The aim is to determine at which pressure the shear modulus of TiB2 (P6/mmm) reaches 260.8 GPa, within 1.0 GPa. This is addressed with calculations at the PET-OMAD-S level in UPET 0.3.1. Calculations are available only at 0, 2.5, 5 and 7.5 GPa.

Initially, a run is made at 0 GPa. It returns 248.4 GPa. A value that is too low at the very edge of the range leaves only one direction open. Accordingly, 2.5 GPa is tried next, with a result of 254.9 GPa. A linear estimate from the last two runs places the target at about 4.8 GPa. The run is made at 5 GPa, the nearest available setting, and gives 261.4 GPa. The value is thus close enough to the target of 260.8 GPa, and the search concludes.